To find the thickness of a film with (11-20) faces at which AlGaInAs3 (P3m1) has an ionisation energy of 5.129 eV within 0.008 eV, runs at several settings are calculated with PBEsol in GPAW. Calculations are available only at 4.1, 6.2, 8.2 and 10.3 Å.

At 8.2 Å, the first calculation gives 5.114 eV. The value is too low, and a single run does not tell which direction to take, so a second run follows at 6.2 Å, giving 5.134 eV. This meets the target of 5.129 eV within the tolerance, which ends the search.